Adjusting the mean nearest-neighbour distance of HfW (CsCl type) by varying the biaxial strain in the (110) plane

Which biaxial strain in the (110) plane brings the mean nearest-neighbour distance of HfW (CsCl type) to 2.8487 Å, within 0.0010 Å, was established by successive PBEsol calculations with CP2K 2026.2. Only the settings 0, +0.8, +1.6 and +2.4 % can be examined, as the runs are restricted to these values.

Starting at 0 %, the calculation gives 2.8565 Å. With the first run placed at one end of the range of settings and its result too high, the remaining candidates all lay on one side, and the following run, at +0.8 %, gave 2.8492 Å. That result falls within the tolerance, which brought the search to an end.